A search over the share of Zn replaced by Mg for the volume per atom of ZnO (rock salt)

The volume per atom of ZnO (rock salt) depends on the share of Zn replaced by Mg, and the task is to find the setting at which it equals 9.60 Å³ within 0.03 Å³. All calculations use PBE in GPAW. For this question, the available settings are 0, 25, 50, 75 and 100 %. Runs at any setting in between cannot be made.

As a starting point, a run at 25 % yields 10.01 Å³. The result so far is too high, but with only one point the direction of change is not yet known. A second run at 75 % gives 9.76 Å³. This moved towards the target without reaching it. Continuing in the same direction, a run at 100 % gives 9.62 Å³. This result lies close enough to the target, so no further runs are needed.